A crystal with the wanted mean nearest-neighbour distance among crystals of space group I4/mmm

The target was a mean nearest-neighbour distance of 2.056 Å, within 0.040 Å. The candidates were 9 crystals of space group I4/mmm. I calculated one at a time, with MACE-MPA-0 in MACE. The table lists the mean atomic mass of each candidate. These values were known beforehand.

```json
[
  {"candidate": "Mg2SiO4", "mean atomic mass (u)": 20.10},
  {"candidate": "Ba4As2O", "mean atomic mass (u)": 102.17},
  {"candidate": "HfW2N3", "mean atomic mass (u)": 98.03},
  {"candidate": "YAl2GaN4", "mean atomic mass (u)": 33.58},
  {"candidate": "HfNb2CN2", "mean atomic mass (u)": 67.39},
  {"candidate": "Hf4TaC5", "mean atomic mass (u)": 95.50},
  {"candidate": "PtBi2", "mean atomic mass (u)": 204.35},
  {"candidate": "Y2NiO4", "mean atomic mass (u)": 42.93},
  {"candidate": "K2CoF4", "mean atomic mass (u)": 30.45}
]
```

Earlier results for crystals of space group I4/mmm show that those with a higher mean atomic mass mostly have a larger mean nearest-neighbour distance. I used that to pick the next candidate.

The first candidate was Mg2SiO4. Its mean nearest-neighbour distance came out at 1.824 Å. Too low. Next was Y2NiO4, with a higher mean atomic mass of 42.93 u. The result was 2.048 Å. That matches 2.056 Å within the tolerance. This is the one. It took two runs.